### Which of the crystals that contain bismuth has the wanted formation energy

Among 15 crystals that contain bismuth, we want one with a formation energy of -0.81 eV/atom, give or take 0.10 eV/atom. The calculations use r2SCAN in VASP and treat one candidate per run. The table below lists the volume per atom of every candidate, as known from earlier calculations.

| candidate | volume per atom (Å³) |
|---|---|
| Na2Sn5Bi (I4/mmm) | 26.77 |
| ScSn2BiO6 (Amm2) | 14.91 |
| In2Ni3Bi2 (C2/m) | 19.22 |
| Li2AgBi (Heusler) | 18.75 |
| AgAu3Bi4O8 (Imm2) | 18.02 |
| Si3Bi4 (P-43m) | 31.33 |
| Ba2Ca2BiAsS (I4mm) | 34.46 |
| La2AlBiO6 (P4/mmm) | 14.11 |
| Sn2BiSb3Te8 (Pm) | 32.96 |
| La2AlBiO6 (P-6m2) | 15.78 |
| AlBiO3 (R3m) | 11.18 |
| Cu3Au3Sn5Bi (P3m1) | 21.27 |
| AlBiO3 (P-3m1) | 12.41 |
| ThBiTe (P4/nmm) | 31.54 |
| NiBiO3 (cubic perovskite) | 10.82 |

To choose the next candidate, the workflow relies on earlier results for crystals that contain bismuth: in these, a larger volume per atom mostly comes with a higher formation energy.

The first candidate is Li2AgBi, and its formation energy comes out as -0.36 eV/atom.

That is too high, so the next candidate has a smaller volume per atom: ScSn2BiO6, with 14.91 Å³. It gives -1.71 eV/atom.

A linear estimate based on the last two results points to a volume per atom of about 17.47 Å³. The nearest candidate still available is AgAu3Bi4O8, with 18.02 Å³. It gives -0.84 eV/atom.

Since this matches -0.81 eV/atom within the tolerance, the search ends with this crystal.